Which of 8 crystals of space group R-3m that contain zirconium reaches a formation energy of 0.387 eV/atom, within 0.060 eV/atom? We compute candidates one by one using PW91 in SIESTA. The table lists the volume per atom of every candidate, taken from earlier calculations.

```json
[
  {"candidate": "Li5Zr2", "volume per atom (Å³)": 19.765},
  {"candidate": "ZrTiO4", "volume per atom (Å³)": 10.338},
  {"candidate": "ZrAlC2", "volume per atom (Å³)": 11.657},
  {"candidate": "ZrNbN2", "volume per atom (Å³)": 11.500},
  {"candidate": "ZrWN2", "volume per atom (Å³)": 11.186},
  {"candidate": "ZrHfC2", "volume per atom (Å³)": 12.856},
  {"candidate": "ZrRuN2", "volume per atom (Å³)": 10.772},
  {"candidate": "ZrMoN2", "volume per atom (Å³)": 11.190}
]
```

The choice follows a trend from earlier results: in crystals of space group R-3m that contain zirconium, the volume per atom and formation energy mostly rise together, so a larger volume per atom points to a higher formation energy. First candidate: ZrAlC2. Its formation energy comes out at -0.152 eV/atom. Too low. We pick ZrHfC2 with a larger volume per atom of 12.856 Å³ and obtain -1.026 eV/atom. The result for ZrHfC2 moves away from the target, against the rule of thumb. So the volume per atom is not all that counts, and we continue. We need a higher value and turn to Li5Zr2, with a larger volume per atom of 19.765 Å³. It returns 0.360 eV/atom. The result meets the target of 0.387 eV/atom, so this crystal is the answer.